Target: an effective hole mass of 1.253 mₑ (tolerance 0.030 mₑ) among 8 crystals that contain silicon. I run rev-vdW-DF2 in CP2K on one candidate after another. I did not relax the structures with the method used for these numbers. They were relaxed with PBEsol first.

Earlier calculations give the following band gap for the candidates:

| candidate | band gap (eV) |
|---|---|
| Si3GeO8 (Cmmm) | 3.8 |
| TiSiC2 (P3m1) | 0.6 |
| HfSiC2 (P3m1) | 0.6 |
| Si2GeN4 (P2_1/m) | 3.7 |
| Si2SnO6 (C2) | 3.5 |
| Si5Ge6Sn (Cm) | 0.3 |
| Si4SnC5 (P3m1) | 0.9 |
| ZrSi4GeN8 (Pm) | 2.5 |

Earlier results for crystals that contain silicon show that those with a larger band gap mostly have a larger effective hole mass. I use this to choose the next candidate.

I start with Si3GeO8: 1.320 mₑ. That is above the target. I move to a smaller band gap and take Si2SnO6 (3.5 eV), which gives 2.895 mₑ. The result for Si2SnO6 moved away from the target, against the rule of thumb, so band gap is not all that counts. I carry on. Since the value is too high, I pick TiSiC2, whose band gap is smaller at 0.6 eV. Result: 0.601 mₑ. Too low, so next a crystal with a larger band gap: ZrSi4GeN8, at 2.5 eV. It gives 1.270 mₑ. That is the one. I stop here.